The question here is which of the 11 crystals of space group Cm comes to a mean nearest-neighbour distance of 1.93 Å, to within 0.03 Å. Calculations are done one candidate at a time, with PBEsol in VASP.

The candidates and their previously known mean atomic mass are listed here.

| candidate | mean atomic mass (u) |
|---|---|
| BaSr3Sn2O8 | 54.69 |
| Al5GaPN5 | 25.47 |
| Ga2AsP | 61.34 |
| Al2Ga4P3N3 | 38.98 |
| Cs3Rb5O4 | 74.17 |
| Si9Sn | 37.15 |
| Al5As2P3 | 37.77 |
| GaInSbAs | 95.31 |
| Al5Ni2Cu2Ir | 57.16 |
| MgCd2O3 | 49.52 |
| Sc3Al2GaN6 | 28.55 |

Earlier results for crystals of space group Cm show that those with a higher mean atomic mass mostly have a larger mean nearest-neighbour distance, and this guided the choice of candidates.

The search begins with MgCd2O3, whose mean nearest-neighbour distance comes out at 2.06 Å.

To bring the value down, a candidate with a lower mean atomic mass is needed. Al2Ga4P3N3, whose mean atomic mass is 38.98 u, gives 2.06 Å.

Too high. Moving to a lower mean atomic mass, the search takes Sc3Al2GaN6, at 28.55 u, which returns 1.95 Å.

This crystal is therefore the one sought, and the search ends here.